Matching a target maximum zone-centre phonon frequency without LO shift across crystals that contain lanthanum

Which of 10 crystals that contain lanthanum reaches a maximum zone-centre phonon frequency without LO shift of 659 cm⁻¹, within 20 cm⁻¹? We answer this with SevenNet-0 in SevenNet, calculating one candidate at a time. Earlier calculations supply these values of the volume per atom for the candidates:

\begin{tabular}{lrr}
\hline
candidate & structure & volume per atom (Å³) \\
\hline
La2TiBiO6 & R3 & 16.2 \\
LaSc2BiO6 & R32 & 13.6 \\
LaYAl2O6 & I-42m & 10.8 \\
LaSc2TiO6 & P-3m1 & 13.5 \\
La4InCuO8 & C2/m & 15.3 \\
Ca2LaSiP & P4mm & 32.7 \\
K3LaBr6 & Fm-3m & 44.3 \\
LaDyAl2O6 & R32 & 10.8 \\
La2AlGaO6 & C2/m & 11.7 \\
LaAl3Cu & I4mm & 19.8 \\
\hline
\end{tabular}

Earlier results for crystals that contain lanthanum show that those with a larger volume per atom mostly have a lower maximum zone-centre phonon frequency without LO shift. This guides the choice among the candidates. The first candidate is La2TiBiO6, with a maximum zone-centre phonon frequency without LO shift of 580 cm⁻¹. To raise the value, the next candidate is La2AlGaO6, with a smaller volume per atom of 11.7 Å³. It gives 693 cm⁻¹. A linear estimate from the last two results places the target near a volume per atom of 13.1 Å³. The closest remaining candidate is LaSc2TiO6, at 13.5 Å³, which yields 662 cm⁻¹. With this result inside the tolerance, the search is complete.